# Memo: strain along [11-20] under uniaxial stress needed to reach a target band gap for W2SeS3 (P3m1)

This memo reports a search for the strain along [11-20] under uniaxial stress at which W2SeS3 (P3m1) has a band gap of 0.725 eV, to within 0.005 eV. All runs use PBE in CP2K. Before these calculations, all structures were relaxed using PBE+D3(BJ). Only the following settings can be checked: 0, +1, +2 and +3 %.

A first calculation at +2 % returns 0.807 eV. A second point is needed to find the direction, as the value is too high. At 0 % it is 0.824 eV.

Wrong direction. Moving to +3 %, on the other side, gives 0.728 eV. That is within tolerance of the target, so the search stops here.